## Finding the share of Sb replaced by As at which AlGa2In2Sb5 (Cm) attains a chosen mean nearest-neighbour distance

At what share of Sb replaced by As does AlGa2In2Sb5 (Cm) reach a mean nearest-neighbour distance of 2.538 Å, within 0.009 Å? I addressed this with a series of MACE-MPA-0 calculations in MACE 0.3.16. Calculations can be carried out only at the following settings: 0, 40, 60, 80 and 100 %.

The initial calculation at 40 % resulted in 2.589 Å.

With the result above the target and no direction yet known, I tried 80 % next, which gave 2.539 Å.

This lies within the tolerance around the target of 2.538 Å, so I ended the search after two runs.